The task: find, among 11 crystals of space group F-43m, a crystal whose mean nearest-neighbour distance comes within 0.0300 Å of 2.0460 Å. VASP 6.6.1 computes one candidate after the other with r2SCAN.

The search can draw on the mean atomic mass, known for all candidates and listed below.

```
candidate	mean atomic mass (u)
Cu2AuSn	111
CsRbPtCl6	70
NaVAgF6	33
BaNaTiBiO6	51
SrCaZrSnO6	43
TaNbW2	160
Mg4ZrSnO8	31
ZrAl2Ru	62
Li2AuGe	71
LiCdAuSn	109
MgIn4CdTe8	115
```

For crystals of space group F-43m, earlier results link the two properties: where the mean atomic mass is higher, the mean nearest-neighbour distance is mostly larger too. That pattern steers the search.

We begin with Mg4ZrSnO8, which gives 2.0051 Å.

Since the value lies below the target, we choose NaVAgF6 for its higher mean atomic mass, 33 u. Its result is 2.0305 Å.

This is the crystal the search is after, found after two runs.